## Tuning the mean nearest-neighbour distance of MoSiGe (P4/mmm) by biaxial strain in the (001) plane

Task: find the biaxial strain in the (001) plane at which the mean nearest-neighbour distance of MoSiGe (P4/mmm) reaches 2.6509 Å, within 0.0002 Å. Calculations with PBE in CP2K 2026.2 answer this. The available settings are -0.75, 0, +0.75 and +1.5 %, and nothing in between can be run.

Starting at 0 % yields 2.6485 Å. So far the result is too low, and stretching a crystal usually moves its atoms apart. That points to +0.75 %, which gives 2.6504 Å.

The last step went the right way but not far enough. Next comes +1.5 %, further on. It gives 2.6509 Å. Here the search ends, since the result is within the tolerance.